Searching crystals that contain zinc for a target density of states near the Fermi level

Which of 10 crystals that contain zinc has a density of states near the Fermi level of 0.224 states/eV per atom, within 0.020 states/eV per atom? Candidates are calculated one at a time with PBE in CP2K 2026.2. Before these calculations, all crystal structures had been relaxed with LDA. Below, each candidate with its mean atomic mass, which is known beforehand.

| candidate | structure | mean atomic mass (u) |
|---|---|---|
| Mn6ZnInN2 | P4/mmm | 53.8 |
| Mn6ZnAgN2 | P4/mmm | 53.1 |
| Zn3Pd2 | P4/mmm | 81.8 |
| CaZn2Sb2 | P-3m1 | 82.9 |
| ZnCu3 | R-3m | 64.0 |
| MnZn2Ni | P4/mmm | 61.1 |
| Mn6ZnCuN2 | P4/mmm | 48.7 |
| NaMn6ZnN2 | P4/mmm | 44.6 |
| Mn6ZnGaN2 | Fm-3m | 49.3 |
| Mn6ZnAuN2 | P4/mmm | 62.0 |

Guiding the choice: in earlier results for crystals that contain zinc, those with a higher mean atomic mass mostly had a lower density of states near the Fermi level.

1. For ZnCu3, the first candidate, the calculated density of states near the Fermi level is 0.276 states/eV per atom.
2. With the value too high, Zn3Pd2 comes next for its higher mean atomic mass of 81.8 u, and it gives 0.232 states/eV per atom.

That matches the target within tolerance, and the search ends with this crystal.